Which of the 8 crystals of space group Pmmm that contain iridium has a Fermi velocity within 0.1 ×10⁵ m/s of 2.1 ×10⁵ m/s? I calculated the candidates in turn with PBE, using FLEUR. The crystal structures had been relaxed with PBEsol before these calculations.

The candidates and their known mean atomic masses are as follows.

| candidate | mean atomic mass (u) |
|---|---|
| TaCoIrRu | 133 |
| NbCoNiIr | 101 |
| CoIr3 | 159 |
| Ni2CuIr | 93 |
| CoNiIrMo | 101 |
| CoIrRuW | 134 |
| NbCoIrRu | 111 |
| AlCoNiIr | 84 |

As a guide, earlier results for crystals of space group Pmmm that contain iridium suggest that a higher mean atomic mass usually goes with a higher Fermi velocity, and candidates are chosen on that basis.

For the first candidate, CoNiIrMo, the Fermi velocity comes out as 2.4 ×10⁵ m/s.

That is too high, so the next candidate should have a lower mean atomic mass: Ni2CuIr, at 93 u. It gave 2.1 ×10⁵ m/s.

That matches the target of 2.1 ×10⁵ m/s, so this crystal is the one looked for.